The search looks among 10 crystals that contain germanium for one with a formation energy of -2.27 eV/atom, within 0.09 eV/atom. Each candidate is calculated in turn with MACE-MPA-0 in MACE. The volume per atom of every candidate is known from earlier calculations. It is listed in the following table.

```
candidate	structure	volume per atom (Å³)
TiGe	P6_3/mmc	21.68
HfZnGeSnO6	R3	12.68
ZrHf2Ge3N8	P1	12.73
Si4Ge5Sn	Imm2	22.97
Si2Ge3	R3m	22.04
SiGeSn2	C2/m	27.75
SiGeSn2S8	Pmmm	21.94
Ni3PtGe4	Pm	14.58
SrGeSe3	R32	28.31
Zr2SiGeO8	Cmm2	10.96
```

The search was guided by earlier results for crystals that contain germanium. In these, the formation energy is mostly higher where the volume per atom is larger.

The search starts with Ni3PtGe4. The result is -0.34 eV/atom. The result is too high. The next crystal, Zr2SiGeO8, has a smaller volume per atom of 10.96 Å³. It yields -2.76 eV/atom. From the last two results, a linear estimate gives a volume per atom of about 11.69 Å³. The next candidate is HfZnGeSnO6, with 12.68 Å³. It gives -2.07 eV/atom. Of the values computed in three runs, the one for HfZnGeSnO6 (-2.07 eV/atom) came closest. By those results and the search rule, the wanted crystal should have a volume per atom between 10.96 Å³ and 12.68 Å³. No untried candidate falls there, so the search ends without a result.